At what biaxial strain in the (001) plane does the mean nearest-neighbour distance of Ta2VC3 (Immm) reach 2.189 Å, to within 0.002 Å? We answer this with r2SCAN calculations in VASP. Since calculations could be done at -2.4, -1.2, 0, +1.2 and +2.4 % only, the question must be answered among these values.

Starting at 0 %, we find 2.171 Å.

The value so far is too low. Since stretching a crystal usually moves its atoms apart, the next setting to try is +1.2 %, which gives 2.179 Å.

A straight line through the last two runs reaches the target at about +2.7 %. The nearest available setting is +2.4 %, which gives 2.188 Å.

The result is therefore acceptable and no further runs are needed.

The following table summarises each run in turn, from first to last.

```
strain (%),mean nearest-neighbour distance (Å)
0,2.171
1.2,2.179
2.4,2.188
```